Screening crystals that contain lead for a given maximum zone-centre phonon frequency without LO shift

This section looks for a maximum zone-centre phonon frequency without LO shift of 320.98 cm⁻¹, within 20.00 cm⁻¹, among 11 crystals that contain lead. We compute the maximum zone-centre phonon frequency without LO shift of each candidate separately, with PET-OMat-S in UPET.

The following table lists the volume per atom of the candidates. All values come from earlier calculations.

```
candidate             volume per atom (Å³)
Cd2Pb (antifluorite)                  30.7
Zn6PbS7 (R3m)                         21.9
Ge7Pb (Pmm2)                          26.2
MgPbAsP (I2_12_12_1)                  28.6
YNiPb3 (Cmmm)                         26.6
Si4PbC5 (P3m1)                        11.9
SrRu2PbO6 (Fm-3m)                     12.6
SiSnPb8 (Cm)                          40.0
Si4Ge5Pb (Cm)                         23.8
SnPb2Te2Se (P-3m1)                    32.8
Ge9Pb (Imm2)                          25.7
```

In earlier results for crystals that contain lead, the volume per atom and the maximum zone-centre phonon frequency without LO shift mostly move in opposite directions. A larger volume per atom thus points to a lower maximum zone-centre phonon frequency without LO shift. This guides the choice.

For SnPb2Te2Se, the first candidate, the maximum zone-centre phonon frequency without LO shift is 133.81 cm⁻¹. Too low. The next candidate should have a smaller volume per atom. YNiPb3, at 26.6 Å³, gives 229.84 cm⁻¹. By a straight line through the last two results, the target needs a volume per atom of about 20.7 Å³. We pick Zn6PbS7, whose volume per atom of 21.9 Å³ is closest. It gives 329.16 cm⁻¹. This is the crystal that was looked for. The search took three runs.